The task is to find, among 13 crystals of space group P6/mmm, one whose density is 2.480 g/cm³ to within 0.300 g/cm³. Each candidate is calculated in turn with PBE in VASP.

For every candidate we already know the mean atomic mass, as the following table shows.

| candidate | mean atomic mass (u) |
|---|---|
| Mg2Ti2O3 | 27.48 |
| CdTeO4 | 50.67 |
| TiPb2 | 154.09 |
| SrAl2O2 | 34.72 |
| CrI | 89.45 |
| YF5 | 30.65 |
| Ga2GeSe2 | 74.00 |
| Al2C3 | 18.00 |
| NbIn2S3 | 69.79 |
| Ge2P | 58.74 |
| Ge2Te3O | 90.68 |
| W5B | 155.00 |
| Li3AgB5 | 20.30 |

We can use what is known about crystals of space group P6/mmm. In earlier results, those with a higher mean atomic mass mostly had a higher density, and we choose the next candidate accordingly. Our first calculation is for Ga2GeSe2, with a result of 3.877 g/cm³. Since we are above the target, we move to a lower mean atomic mass. The candidate is Ge2P (58.74 u), and it gives 5.416 g/cm³. The result for Ge2P moved away from the target, against the rule of thumb. So mean atomic mass is not all that counts, and we carry on with the search. To bring the result down, we pick a crystal with a lower mean atomic mass, namely Li3AgB5 at 20.30 u. The calculation gives 3.208 g/cm³. The result is above the target, so the next candidate should have a lower mean atomic mass. We take Al2C3, whose mean atomic mass is 18.00 u, and get 2.592 g/cm³. This result agrees with 2.480 g/cm³ within the tolerance, and the search ends with this crystal after four runs.